Among 10 crystals that contain oxygen, which one has a minimum direct gap of 1.769 eV? The tolerance is 0.200 eV. Candidates are calculated one after another with r2SCAN+D4 in VASP. Before these calculations, all structures had been relaxed with PBEsol.

Below, the candidates are listed with their known mean atomic mass.

| candidate | mean atomic mass (u) |
|---|---|
| MgZnO2 (R-3m) | 30.42 |
| BNO4 (I-4) | 14.80 |
| Cd3Se3O10 (P2_1) | 45.88 |
| Al2O3 (C2/m) | 20.39 |
| In2O3 (Ia-3) | 55.53 |
| MgZnO2 (Cm) | 30.42 |
| AlBiO3 (R-3c) | 56.79 |
| Ag2TeO3 (C2/m) | 65.22 |
| CdO (wurtzite) | 64.20 |
| In2Si2O7 (C2/m) | 36.16 |

Earlier results indicate a rule for crystals that contain oxygen. Those with a higher mean atomic mass mostly show a smaller minimum direct gap. The search relies on this rule.

First, CdO is calculated. The result is 0.148 eV. Too low, so we move to a lower mean atomic mass. The candidate is Cd3Se3O10, at 45.88 u. The calculation yields 3.763 eV. A straight line through the last two results puts the target at a mean atomic mass of about 55.99 u. Of the crystals left, In2O3 comes nearest with 55.53 u, and it gives 1.638 eV. This crystal fulfils the target of 1.769 eV. The search is complete.